Crystals of space group P-42m: looking for a suitable mean nearest-neighbour distance

Here is the search for a mean nearest-neighbour distance of 2.491 Å, within 0.020 Å, among 11 crystals of space group P-42m. The mean nearest-neighbour distance was calculated for one candidate at a time, with r2SCAN in VASP 6.6.1. For guidance, the table below gives the known mean atomic mass of each candidate.

| candidate | mean atomic mass (u) |
|---|---|
| Zr3HfO8 | 48 |
| Hg4TeSe2S | 140 |
| ZrHf3Se8 | 105 |
| Mg3Zn3As4 | 57 |
| Li2VCuS4 | 32 |
| Ga4Sb2AsP | 79 |
| YAl2GaN4 | 34 |
| Cu3AsSe2S2 | 61 |
| Al4SbAsP2 | 46 |
| CaZn6CdS8 | 50 |
| AlGaIn2As4 | 78 |

For crystals of space group P-42m, previous results suggest that where the mean atomic mass is higher, the mean nearest-neighbour distance is mostly larger too. I let that guide the search.

Li2VCuS4 was calculated first and gave a mean nearest-neighbour distance of 2.257 Å. Since the result is below the target, I picked Cu3AsSe2S2, whose mean atomic mass is higher, at 61 u. It came out at 2.316 Å. That is too low, so the next candidate had a higher mean atomic mass: Ga4Sb2AsP, at 79 u. It gave 2.481 Å. So this is the crystal in question, and the search ended after three runs.